**A search among crystals of space group Cm for a given minimum direct gap**

We ask which of 11 crystals of space group Cm has a minimum direct gap of 0.567 eV, within 0.050 eV, and calculate the minimum direct gap one candidate at a time with PBEsol+D3 in GPAW 26.7.0. The crystal structures stem from an earlier r2SCAN relaxation. The known mean atomic mass of all candidates appears in the table below.

| candidate | mean atomic mass (u) |
|---|---|
| AlBAs2 | 46.9 |
| AlGa2As3 | 65.2 |
| BeCd4Te3Se2 | 99.9 |
| Ga3AlN4 | 36.5 |
| Ga3AlAs4 | 67.0 |
| AlGa2P3 | 43.2 |
| AlGaIn4P6 | 61.8 |
| In4AsP3 | 78.4 |
| AlGa3P4 | 45.0 |
| GaBAs2 | 57.6 |
| Al6PN5 | 21.9 |

Earlier work on crystals of space group Cm shows the minimum direct gap mostly falling as the mean atomic mass rises, so candidates with a higher mean atomic mass are expected to have a smaller minimum direct gap.

The first candidate is GaBAs2, and its minimum direct gap comes out as 0.365 eV. The value falls short, so we move to AlBAs2, with a lower mean atomic mass of 46.9 u. It returns 0.558 eV. This crystal meets 0.567 eV, and the search concludes.